Using UPET with PET-OMat-S, we search for the biaxial strain in the (0001) plane at which the in-plane stress of Al5Ir (R-3c) comes to 2.77 GPa within 0.30 GPa. Runs can be carried out at -1.6, -0.8, +0.8 and +1.6 % but not in between or beyond these settings.

At +0.8 %, the starting point, the result is 1.47 GPa. It is well established that more stretching needs more tensile stress. With the current value too low, the sensible next choice is +1.6 %, and it yields 2.58 GPa. Since this lies within the tolerance, no further runs are needed.